At what pressure does the lattice parameter b of AuCl3 (P2_1/c) reach 10.855 Å, to within 0.020 Å? This question is addressed here by calculations with PET-MAD-S 1.6+D3(BJ) in UPET. The set of settings at which calculations were possible is limited to 0, 0.5, 1, 1.5 and 2 GPa.

The first calculation, at 0 GPa, gives 10.993 Å. The search has so far produced a value that is too high. As pressure usually shortens the lattice parameters, the next run is made at 1 GPa, which returns 10.774 Å.

A straight line through the preceding two runs meets the target at approximately 0.63 GPa. Since 0.5 GPa is the nearest setting available, the calculation is made there, giving 10.865 Å. The target is thus reached within the tolerance, and the search ends here.